Aim: the biaxial strain in the (110) plane that brings the in-plane stress of PbTiO3 (P4mm) to −1.7 GPa, within 0.3 GPa. Method: PBE in Quantum ESPRESSO. The set of settings I can compute is fixed to -2, -1, +1 and +2 %, and no other setting can be checked.

I start at −2 %. The result is −3.5 GPa. So far the value is too low. It is known that more stretching needs more tensile stress. I therefore choose −1 % as the next setting and obtain −1.7 GPa. With this the target is met, and I close the search after two runs.